We search 11 films that contain bismuth for one with a work function of 3.58 eV, within 0.03 eV, and calculate the work function with PBEsol in GPAW for one candidate at a time. For each candidate, the mean nearest-neighbour distance is already known from earlier calculations:

\begin{tabular}{lrrr}
\hline
candidate & crystal structure & film & mean nearest-neighbour distance (Å) \\
\hline
GaInBi2(001) & P-4m2 & 14.3 Å & 2.9935 \\
CuAuBi(100) & P4/nmm & 8.4 Å & 2.6771 \\
CaBi2(001) & Cmcm & 9.0 Å & 3.1138 \\
Mn2BiAs(11-20) & P-6m2 & 5.7 Å & 2.5278 \\
In5Bi3P2(100) & – & 12 Å, P at the surface & 2.7996 \\
InCoAuBi(010) & Pmn2\_1 & 7.1 Å & 2.6248 \\
KZnBi(100) & P4/nmm & 4.7 Å & 2.9392 \\
PtBi2(001) & Pa-3 & 10.1 Å & 2.7211 \\
PbBi(001) & – & 13 Å, Pb at the surface & 3.1243 \\
SrBi3(111) & Cu3Au type & 5.8 Å & 3.3313 \\
BiAs(100) & C2/m & 10.8 Å & 2.7039 \\
\hline
\end{tabular}

For films that contain bismuth, earlier results show that the work function mostly falls as the mean nearest-neighbour distance rises, with a larger mean nearest-neighbour distance giving a smaller work function. This steers the search.

1. Our first calculation, for PbBi(001), yields a work function of 3.92 eV.
2. The result is too high, so we move to a crystal with a larger mean nearest-neighbour distance: SrBi3(111), with 3.3313 Å. It gives 3.56 eV.

The result identifies this crystal as the one sought, which completes the search.